The aim was to find the strain along [1-100] under uniaxial stress at which the minimum direct gap of WMo3Se8 (P-6m2) reached 1.344 eV, within 0.004 eV. Calculations with PBE+D3(BJ) in the unnamed plane-wave code were used. Runs were possible only at -1, -0.5, 0, +0.5 and +1 %.

Run 1 was made at 0 % and gave 1.366 eV. One run above the target left the direction open, so the next was made at +1 %. It gave 1.325 eV. A straight line through the last two runs reached the target at about +0.54 %. The nearest available setting, +0.5 %, gave 1.346 eV. The result fell inside the tolerance, so no further runs were made. The search took three runs.